A volume per atom of 20.696 Å³, within 0.020 Å³, is targeted for BaCoCuAs2 (I-4m2) by varying the biaxial strain in the (001) plane. All runs were made in VASP with PBE. It should be kept in mind that calculations are possible at -3, -2, -1 and 0 % and at no other settings.

A first calculation was made at −2 %, giving 20.570 Å³.

The value so far is too low. Since stretching a crystal usually gives it more volume, the next run uses −1 %, which gives 20.688 Å³.

The target of 20.696 Å³ is thus met within tolerance, and the search stops here.